Biaxial strain in the (100) plane required for a specified density in Ga2In2Te3Se (Fmm2)

The task is to determine the biaxial strain in the (100) plane that brings the density of Ga2In2Te3Se (Fmm2) to 5.920 g/cm³ within 0.030 g/cm³. All runs use r2SCAN in GPAW. The accessible settings are limited to -3, -1.5, 0, +1.5 and +3 %.

The search starts at 0 %, which gives 5.780 g/cm³. Stretching a crystal usually lowers its density. With the value too low, this points to -1.5 % as the next setting. Result: 5.926 g/cm³. This satisfies the tolerance, so no further runs are needed. Total: two runs.